**Finding the biaxial strain in the (0001) plane at which GaAlP2 (P3m1) reaches a chosen mean nearest-neighbour distance**

The aim here is to find the biaxial strain in the (0001) plane at which the mean nearest-neighbour distance of GaAlP2 (P3m1) reaches 2.332 Å, within 0.002 Å. This is done with calculations using PBEsol+D3 in SIESTA 5.4.2. No settings other than -2, -1, 0, +1 and +2 % can be used in the calculations.

The value at +2 %, the first setting tried, is 2.377 Å. At this stage the value is too high. Since stretching a crystal usually moves its atoms apart, the search moved to +1 %, and the calculation there gave 2.373 Å. The result is closer but still short of the target, so the next run is at -1 %, further in the same direction. It gives 2.345 Å. From the last two runs, a straight line would reach the target near -1.9 %. Since the nearest available setting is -2 %, the next run uses it and gives 2.331 Å. The result is within the tolerance, so the search is complete after four runs.